The aim is to find the pressure at which In2Ag (R3m) has a volume per atom of 22.34 Å³, to within 0.05 Å³. Calculations use PET-MAD-S 1.6 in UPET 0.3.1. Runs are possible only at 0, 0.5, 1, 1.5 and 2 GPa, so the answer is limited to these settings.

The search begins at 0 GPa, which gives 22.71 Å³. The current result is too high, and pressure lowers the volume per atom. The search accordingly continues with 0.5 GPa and obtains 22.43 Å³.

Right direction, not far enough: we move on to 1.5 GPa and obtain 21.98 Å³. The target lies between the results at 0.5 GPa and 1.5 GPa, so we run at 1 GPa, which lies between them. It gives 22.20 Å³. The search ends without a match. Settings 0.5 GPa and 1 GPa are neighbours, and their results enclose 22.34 Å³, yet both fall outside the tolerance. Closest is 0.5 GPa at 22.43 Å³. Linear interpolation puts the target near 0.70 GPa.